## Finding the strain along [010] under uniaxial stress that gives Zn3SeS2 (C222) a target transverse strain

We look for the strain along [010] under uniaxial stress at which Zn3SeS2 (C222) has a transverse strain of -0.658 %, within 0.060 %, and run PBE calculations in Quantum ESPRESSO 7.5 to find it. For this question, the data set offers runs at -2.4, -1.2, +1.2 and +2.4 % and nowhere else.

A first run at +1.2 % returns -0.318 %. The current value is too high, and a crystal that is stretched in one direction usually shrinks across it. The search therefore continues with +2.4 %, where it finds -0.619 %. The target, -0.658 %, is reached within the tolerance, and the search stops.